### On the pressure at which Li2TaNbO6 (R3) attains a set change in volume per atom

Sought: the pressure at which the change in volume per atom of Li2TaNbO6 (R3) reaches −1.661 %, within 0.200 %. This is answered by calculations with PBEsol in the unnamed code. Runs are restricted to the settings 2, 4, 6 and 8 GPa.

At 8 GPa, the first result is −5.639 %.

The result from the first run, made at one end of the settings, is too low. The search is thus confined to one side, and 4 GPa follows. The value obtained is −3.037 %.

A straight line through the last two runs reaches the target at about 1.9 GPa. The nearest available setting, 2 GPa, gives −1.586 %.

This is within the tolerance of the target, and the search ends.